### Finding the biaxial strain in the (10-10) plane at which ZnHgSe2 (P3m1) reaches a target strain normal to the plane

At which biaxial strain in the (10-10) plane does the strain normal to the plane of ZnHgSe2 (P3m1) reach 1.6 %, within 0.2 %? We answer this with r2SCAN calculations in GPAW. The settings you can choose from are -1.6, -0.8, +0.8 and +1.6 %, and nothing in between can be run.

Starting at -0.8 %, we obtain 0.9 %. So far the value is too low. Since a crystal that is stretched in a plane usually gets thinner across it, the next run uses -1.6 %, which gives 1.7 %. The target is reached at -1.6 %, with 1.7 %. In total, two runs were made. For exactly 1.6 %, interpolating between the runs gives a setting of about -1.500 %.